One candidate at a time, PET-MAD-S 1.6+D3(BJ) calculations in UPET 0.3.1 give the density of 9 crystals of space group P2_1/c, until one reaches 6.975 g/cm³ within 0.100 g/cm³.

Known values of the mean atomic mass for the candidates:

```
candidate,mean atomic mass (u)
H2C3S2,14.6
P2S3,31.6
Ba3Sn2As4,105.5
PdPtSe2S2,87.3
H4C5,7.1
SiBr4,69.5
C5Cl4,22.4
C5F4,15.1
C5Br4,42.2
```

Earlier results for crystals of space group P2_1/c show that those with a higher mean atomic mass mostly have a higher density, which guides the choice. The density of C5F4, the first candidate, comes out as 2.083 g/cm³. The value is below the target. A candidate with a higher mean atomic mass, PdPtSe2S2 at 87.3 u, gives 6.935 g/cm³. With the target of 6.975 g/cm³ met within tolerance, this crystal ends the search. In total, two runs were made.